**Matching a target density of Sc3InO6 (R3) through adjustment of the biaxial strain in the (0001) plane**

At which biaxial strain in the (0001) plane does the density of Sc3InO6 (R3) come to 4.836 g/cm³, within a tolerance of 0.010 g/cm³? Calculations with PET-OMAD-S+D3(BJ), carried out in UPET 0.3.1, are used to answer this. Runs were possible at -2, -1, 0, +1 and +2 % only, and the discussion below is confined to these settings.

As a starting point, the calculation at 0 % gives 4.939 g/cm³.
At +2 %, the calculation gives 4.838 g/cm³. This setting was selected because the preceding value was too high and because stretching a crystal usually lowers its density.
This is sufficiently close to the target value of 4.836 g/cm³, and the search ends here.